**InP (zinc blende): finding the biaxial strain in the (110) plane for a given strain normal to the plane**

We seek the biaxial strain in the (110) plane at which InP (zinc blende) has a strain normal to the plane of 0.777 % (tolerance 0.100 %). The strain normal to the plane is calculated with LDA+SOC, using the unnamed code. Only -2, -1, +1 and +2 % may be used as settings for the runs.

A first calculation at +2 % yields −1.338 %. So far the result is too low, and a crystal that is stretched in a plane usually gets thinner across it. This points to +1 %, where we obtain −0.698 %.

A straight line through the two latest results meets the target near −1.3 %, so the next run is at −1 %: 0.749 %. This is within the tolerance of the target, so the search ends here.